**Finding the share of Cd replaced by Hg that gives CdS (rock salt) a set volume per atom**

Target: a volume per atom of 20.67 Å³ for CdS (rock salt), within 0.03 Å³. Calculations with r2SCAN+rVV10 in VASP search over share of Cd replaced by Hg. Runs can be made at 0, 25, 50, 75 and 100 % and at no other settings.

Starting at 25 % gives 20.33 Å³. The value falls short of the target, and the right direction is not yet clear. At 50 %, the result is 20.51 Å³.

On a straight line through the last two points, the target lies at about 72 %. A run at the nearest setting, 75 %, gives 20.68 Å³. That meets the target of 20.67 Å³ within tolerance. The search stops here, after three runs.